Our question: at what biaxial strain in the (0001) plane does the in-plane stress of Se (P3_121) reach -1.206 GPa, within 0.100 GPa? We answer it with PBE+D3(BJ) calculations in VASP. The answer must come from the settings we can actually run. Those are -3, -1.5, +1.5 and +3 %, and only those.

We begin with a run at +1.5 %. It returns 0.406 GPa.

Physics tells us that more stretching needs more tensile stress. The value is too high, so we step to -3 %. The result is -1.158 GPa.

That is within the tolerance, so the search ends.